## Adjustment of biaxial strain in the (100) plane for a prescribed band gap of PbBiClO2 (Cmcm)

Sought: the biaxial strain in the (100) plane that gives PbBiClO2 (Cmcm) a band gap of 2.843 eV, within 0.009 eV. All runs were made with HSE06@PBE in GPAW. Prior to these calculations, all structures were relaxed with PBEsol. No settings other than -3, -2, -1 and 0 % were considered in the calculations.

At 0 %, the first run yields 2.958 eV.

A value that was too high was obtained in the first run, which used one of the two extreme settings. The remaining candidates all lay on one side, and -2 % was taken next. The result was 2.842 eV.

With 2.842 eV at -2 %, the target is reached. The search required two runs.